Of 11 films with (11-20) faces that contain ruthenium, the aim was to identify one with a surface energy of 2.30 J/m², to within 0.06 J/m². The surface energy was obtained with PET-OMat-S in UPET 0.3.1, candidate by candidate. The mean nearest-neighbour distance of each candidate was already known from earlier calculations and is listed below.

```
candidate          crystal structure    film  mean nearest-neighbour distance (Å)
NiCuRu2(11-20)                  R-3m   5.2 Å                                 2.48
RuW(11-20)                      R-3m   8.3 Å                                 2.62
RhRu(11-20)                     R-3m   4.0 Å                                 2.52
IrRuSi4(11-20)                  R-3m   6.0 Å                                 2.41
RuMo(11-20)                     R-3m   8.3 Å                                 2.59
NaRuO2(11-20)                   R-3m   4.7 Å                                 2.07
Ni2Ru2SiGe(11-20)               P3m1   8.2 Å                                 2.44
PtRu(11-20)                  WC type   8.2 Å                                 2.60
Ru2N(11-20)                     R-3m   6.8 Å                                 2.03
LaRu3SiSb(11-20)               P-6m2  11.5 Å                                 2.61
IrRu(11-20)                  WC type   5.4 Å                                 2.57
```

The choice was guided by earlier results for films with (11-20) faces that contain ruthenium, in which a larger mean nearest-neighbour distance mostly went with a higher surface energy.

1. First, Ni2Ru2SiGe(11-20) was calculated, with a result of 1.55 J/m².
2. The value fell short of the target, and RuW(11-20), whose mean nearest-neighbour distance of 2.62 Å was larger, was calculated next. It gave 2.66 J/m².
3. From the last two results, a straight line suggested a mean nearest-neighbour distance of about 2.56 Å. Among those left, IrRu(11-20) was nearest at 2.57 Å, and its result was 3.14 J/m².
4. Contrary to the rule of thumb, IrRu(11-20) moved the result away from the target. The mean nearest-neighbour distance evidently did not decide the outcome on its own, and the search went on. Since the result was too high, the next candidate was chosen with a smaller mean nearest-neighbour distance. This was NiCuRu2(11-20) (2.48 Å), which gave 2.27 J/m².

This was the crystal that had been sought, and the search ended there.